## The density of crystals of two elements and the search for a wanted value

We seek, among 14 crystals of two elements, a crystal with a density of 9.44 g/cm³ to within 0.30 g/cm³. Each candidate is calculated in turn with PBE, using VASP. The candidates are listed below together with their mean atomic mass, which is known already.

```
candidate            mean atomic mass (u)
PbS (WC type)                         120
NaBe4 (P2_1/m)                         12
Si6Ge (Amm2)                           34
NaY (rock salt)                        56
NaP2 (I4/mmm)                          28
AgIr2 (P6/mmm)                        164
Mo6H (C2)                              82
Ga4O (I4mm)                            59
BeSn (rock salt)                       64
Cu3Ru (Fm-3m)                          73
Cs3N (Cu3Au type)                     103
Mg3Cl (Cu3Au type)                     27
RhO (P4/mmm)                           59
Cd2As (cubic Laves)                   100
```

In earlier results for crystals of two elements, the mean atomic mass and the density have mostly risen together, so that a higher mean atomic mass points to a higher density. This serves as a guide for the search. The search starts with NaBe4, and the result is 1.54 g/cm³. As the last result is too low, we move to Mo6H, whose mean atomic mass is higher at 82 u, and obtain 9.77 g/cm³. A linear estimate through the last two points gives a mean atomic mass of about 79 u for the target. The remaining candidate closest to this is Cu3Ru, with 73 u, and the calculation gives 9.54 g/cm³. This is the crystal that was sought, and the search ends here.